We look for the pressure at which BaZrO3 (cubic perovskite) has a volume per atom of 15.4 Å³ (to within 0.1 Å³), using SevenNet-0 in SevenNet. Runs can be performed at 0, 3, 6 and 9 GPa, but not at any intermediate setting.

At 6 GPa, the first result is 14.9 Å³. Given that pressure lowers the volume per atom, we step from a result that is too low to 3 GPa. There we find 15.1 Å³. By a linear estimate the target lies near -1.5 GPa. The nearest setting we can use is 0 GPa, which gives 15.4 Å³. The result falls within the tolerance, and no further runs are needed.